The strain normal to the plane of Mg3BiSb (P3m1) depends on the biaxial strain in the (0001) plane. We look for the setting that gives 0.986 %, within 0.100 %. Each run uses PBEsol in the unnamed code. Only a fixed set of settings is available: -1.6, -0.8, +0.8 and +1.6 %.

At +0.8 % the calculation gives −0.490 %.

Here a crystal that is stretched in a plane usually gets thinner across it. Our result is too low, so −1.6 % is the sensible next step. It yields 0.946 %.

This is close enough. We end the search here.